This search runs through 12 crystals that contain zinc one by one. It stops at a band gap of 1.48 eV, within 0.09 eV. All calculations use r2SCAN in VASP. Earlier calculations supply the formation energy for each candidate. The table below gives them.

```
candidate             formation energy (eV/atom)
MgZn2O3 (I4/mmm)                          -2.053
ZnCd3Te4 (Cmmm)                           -0.354
ZnMoN2 (P-6m2)                            -0.107
MgZnGeO4 (Cm)                             -2.001
ZnNi2Ge (Heusler)                         -0.220
ZnAg2GeTe4 (I-4)                          -0.224
Zn4TeSe3 (P3m1)                           -0.750
Zn6Cd6TeSe2S9 (P31m)                      -0.810
ZnHg5Te3Se3 (Cm)                          -0.267
Zn4Si3GeN8 (P-4)                          -0.837
Zn2Pb3Se2S3 (Cm)                          -0.672
ZnCd2Hg3Te3S3 (Cm)                        -0.386
```

Among crystals that contain zinc, a higher formation energy mostly goes with a smaller band gap. Earlier results show this. The choice of candidate follows it. The first candidate is ZnCd2Hg3Te3S3. Its band gap comes out at 0.00 eV. Too low. Zn4Si3GeN8, with a lower formation energy of -0.837 eV/atom, comes next. It yields 3.39 eV. The linear estimate calls for a formation energy near -0.583 eV/atom. The closest remaining candidate is Zn2Pb3Se2S3, with -0.672 eV/atom. The result is 1.46 eV. This is the crystal that was looked for. The search took three runs.